The aim was to find, among 13 crystals of space group P4/nmm, a crystal with an effective hole mass of 0.48 mₑ within 0.04 mₑ. Calculations used PBE in VASP, one candidate after another.

We list below the band gap of each candidate. The values come from earlier calculations.

<table>
<tr><th>candidate</th><th>band gap (eV)</th></tr>
<tr><td>PbClF</td><td>3.5</td></tr>
<tr><td>ScInN2</td><td>0.5</td></tr>
<tr><td>NaAgTe</td><td>0.4</td></tr>
<tr><td>BiClO</td><td>2.6</td></tr>
<tr><td>LuHS</td><td>0.4</td></tr>
<tr><td>ZrSO</td><td>0.8</td></tr>
<tr><td>YInN2</td><td>0.7</td></tr>
<tr><td>NaAgPdH4</td><td>0.6</td></tr>
<tr><td>SrHBr</td><td>3.8</td></tr>
<tr><td>SrAgSeBr</td><td>0.7</td></tr>
<tr><td>SrAgSeCl</td><td>1.1</td></tr>
<tr><td>LiBeBi</td><td>0.4</td></tr>
<tr><td>YClO</td><td>5.1</td></tr>
</table>

The choice of candidates followed a trend from earlier results for crystals of space group P4/nmm. In these, the band gap and the effective hole mass mostly rise together. The first candidate is YClO. Its effective hole mass is 0.97 mₑ. The value is too high. The next candidate, BiClO, has a smaller band gap of 2.6 eV and gives 1.12 mₑ. With BiClO, the value moved away from the target. The band gap is therefore not all that matters, and we continued the search. To lower the result, we chose NaAgTe, whose band gap is smaller (0.4 eV). This gives 0.17 mₑ. The linear estimate for the band gap is 1.1 eV. Among those left, SrAgSeCl is closest, at 1.1 eV. Its value is 0.66 mₑ. A straight line through the last two results points to a band gap near 0.8 eV. The nearest candidate left is ZrSO (0.8 eV), and it gives 0.48 mₑ. It is therefore the crystal we were looking for. The search took five runs.